This section finds, by PBE calculations in GPAW 26.7.0, the biaxial strain in the (100) plane at which the mean nearest-neighbour distance of WSnO5 (Pm) comes within 0.001 Å of 1.907 Å. Calculations are available only at -0.8, 0, +0.8 and +1.6 %.

Starting at 0 %, the value obtained is 1.900 Å.

It is known that stretching a crystal usually moves its atoms apart. As the value so far is too low, the search continued with +0.8 %. The result was 1.904 Å.

By a linear estimate from the two latest runs, the target lies at about +1.40 %. The run is made at +1.6 %, the nearest possible setting, and gives 1.907 Å.

This satisfies the tolerance for the target value 1.907 Å, and the search ends after three runs.